# Finding the uniaxial strain along z at which Pd (fcc) reaches a target pressure

To answer at which uniaxial strain along z the pressure of Pd (fcc) reaches 1.2 GPa within 0.3 GPa, runs with PBE in the unnamed plane-wave code are carried out. Within this work, runs are possible at -0.66, +0.82, +1.82 and +3.76 % and at no other settings.

At +3.76 %, the first run yields -5.5 GPa. It is known that stretching a crystal lowers the pressure in it. With the present value too low, the next run therefore uses +1.82 %, which yields -2.9 GPa.

A straight line through the last two runs reaches the target at about -1.2 %. The nearest available setting is -0.66 %, and it gives 1.1 GPa. Since this result is close enough to the target of 1.2 GPa, the search ends.